**Strain along [001] under uniaxial stress and the band gap of SiGe (zinc blende)**

At which strain along [001] under uniaxial stress does the band gap of SiGe (zinc blende) reach 0.391 eV, within 0.010 eV? This is answered by calculations with PBEsol in GPAW. Runs can be carried out at 0, +1.2, +2.4 and +3.6 %, and at no other setting.

Starting at 0 %, the calculation gives 0.469 eV. An extreme setting was used first, and the value it produced is above the target. Because no setting lies further out, the search proceeds inward to +2.4 %, which gives 0.325 eV. A straight line through the last two runs reaches the target at about +1.3 %. The nearest available setting is +1.2 %, which gives 0.397 eV. Since this value is within the tolerance, no further run is needed. In total, the search took three runs.

The table that follows summarizes every run above, ordered as performed.

```
strain (%)	band gap (eV)
0	0.469
2.4	0.325
1.2	0.397
```